Dependence of the mean nearest-neighbour distance of La4Rh3 (I-43d) on biaxial strain in the (110) plane

Sought: the biaxial strain in the (110) plane that gives La4Rh3 (I-43d) a mean nearest-neighbour distance of 2.8456 Å ± 0.0008 Å. Method: r2SCAN. Program: VASP. Calculations are available only at 0, +0.5, +1 and +1.5 %.

At +1.5 %, the calculation yields 2.8285 Å. Run 1 was placed at a boundary setting and returned a value below the target. All remaining candidates lie on one side of it. The next run, at +1 %, returned 2.8344 Å.

A straight line through the last two runs reaches the target at about +0.05 %. The nearest available setting is 0 %, which gives 2.8453 Å. This satisfies the tolerance for the target value 2.8456 Å, and the search ends after three runs.

Below, each run described above appears in the order it was made.

| strain (%) | mean nearest-neighbour distance (Å) |
|---|---|
| 1.5 | 2.8285 |
| 1 | 2.8344 |
| 0 | 2.8453 |